In this part I wanted to find out at which biaxial strain in the (11-20) plane the maximum zone-centre phonon frequency without LO shift of AlInSbP (P3m1) reaches 398.7 cm⁻¹, within 1.0 cm⁻¹. To answer this I ran calculations with PET-OMAD-S in UPET 0.3.1. The settings available to me were 0, +0.75, +1.5 and +2.25 %, and no others.

I began with a run at +0.75 %, which gave 392.6 cm⁻¹. The first result was too low. To see which direction would bring it up, I also calculated at +2.25 % and got 378.3 cm⁻¹. A linear estimate from the last two runs put the target at about +0.11 %. I could not use that value exactly, so I ran 0 % instead and obtained 399.1 cm⁻¹. That is close enough to the target of 398.7 cm⁻¹, and the search ended after three runs.

Here are all the runs described above, in the order in which I carried them out.

| strain (%) | max. phonon at Γ, no LO shift (cm⁻¹) |
|---|---|
| 0.75 | 392.6 |
| 2.25 | 378.3 |
| 0 | 399.1 |